# CrAgTeSe (R3m) and biaxial strain in the (0001) plane: a step-by-step search for a wanted maximum atomic spin moment

This search asks which biaxial strain in the (0001) plane gives CrAgTeSe (R3m) a maximum atomic spin moment of 3.31 μB, with a tolerance of 0.01 μB. The answer comes from a series of calculations with LDA in CP2K. Only -1.5, 0, +1.5 and +3 % are available as settings for the runs, and any answer must be chosen from among them.

The first run is made at 0 % and gives a value of 3.28 μB. This is too low, but from a single run we cannot yet tell which way to go, so we make a second run at +3 %. It gives 3.34 μB.

A linear estimate from the last two runs points to roughly +1.5 %. The nearest setting we can use is +1.5 %, which gives 3.31 μB. That result is close enough to the target, 3.31 μB, and the search ends after three runs.